The question is at which biaxial strain in the (001) plane the mean nearest-neighbour distance of NbSiAs (P4/nmm) reaches 2.563 Å, within 0.003 Å. This can be answered with calculations using PBE in Quantum ESPRESSO. Only the following settings can be run: -3.6, -2.4, -1.2 and 0 %.

A first run at −1.2 % comes out at 2.601 Å. The value so far is too high. Since stretching a crystal usually moves its atoms apart, the next setting to try is −3.6 %, which gives 2.563 Å. That falls within the tolerance around the target, which ends the search.